Using the unnamed code with PBEsol, we searched for the biaxial strain in the plane normal to [001] that brought the volume per atom of Mg (hcp) to 23.27 Å³, within a tolerance of 0.06 Å³. Only the settings -3, -2.5, -2, -1.5, -1, -0.5, 0, +0.5, +1, +1.5, +2, +2.5 and +3 % were available for the calculations.

A first calculation was performed at +3 % and yielded 23.46 Å³.

It is known that stretching a crystal usually gives it more volume. As the current value was too high, 0 % was tried next and yielded 22.53 Å³.

A linear estimate based on the last two runs gave about +2.39 %, and the next calculation was made at the nearest setting, +2.5 %. It gave 23.31 Å³.

The target of 23.27 Å³ was thus met within the tolerance, and no further runs were made.

The following table records every run described above, in chronological order.

```
strain (%)  volume per atom (Å³)
3                          23.46
0                          22.53
2.5                        23.31
```